**Adjustment of the density of TaNbIr4Mo2Si4 (Pm) by variation of the biaxial strain in the (001) plane**

It is to be determined at which biaxial strain in the (001) plane a density of 12.86 g/cm³ ± 0.02 g/cm³ is obtained for TaNbIr4Mo2Si4 (Pm). PET-OMat-S calculations are run in UPET for this. Runs may be carried out at -2.4, -1.6, -0.8 and 0 %, and at no other settings.

First, 0 % is tried. This gives 12.69 g/cm³. It is known that stretching a crystal usually lowers its density. With the current value too low, the search was therefore moved to −1.6 %, which gave 12.93 g/cm³. About −1.13 % is obtained as a linear estimate from the last two runs. −0.8 % is the nearest setting available, and 12.81 g/cm³ is found there. The target of 12.86 g/cm³ could not be met within the tolerance. It lies between the results for −1.6 % and −0.8 %, two neighbouring settings, of which −0.8 % comes closer with 12.81 g/cm³. Interpolating linearly between the two results, 12.86 g/cm³ is reached at about −1.13 %.